## Screening crystals that contain indium for a target band gap

Which of 11 crystals that contain indium reaches a band gap of 2.517 eV, within 0.080 eV? To answer this, I computed the band gap of one candidate at a time with HSE06 in VASP 6.6.1. I took the crystal structures from earlier relaxations performed with r2SCAN.

The following table lists the mean atomic mass, already known for every candidate.

| candidate | structure | mean atomic mass (u) |
|---|---|---|
| In2Te | CdI2 type | 119 |
| YSc2In2N5 | C2/m | 48 |
| Al2GaIn4B3Sb10 | C2 | 92 |
| NaIn2CuTe2Se2 | C2 | 91 |
| AlIn2BSb4 | Pmm2 | 94 |
| Y3AlInN5 | R3m | 48 |
| InAgS2 | I-42d | 72 |
| Y3Sc2InP6 | P3m1 | 55 |
| NbInPb2O6 | P4/mmm | 72 |
| In2Se2S | Cm | 84 |
| InAu3 | Cu3Au type | 176 |

For crystals that contain indium, previous results indicate that the band gap is mostly smaller when the mean atomic mass is higher. This guided my selection.

The search opened with AlIn2BSb4, which yielded 0.399 eV. The result lies below the target, which calls for a lower mean atomic mass. I took YSc2In2N5, at 48 u, and its calculation gave 2.524 eV. This matches the target of 2.517 eV within the tolerance, so the search ended here after two runs.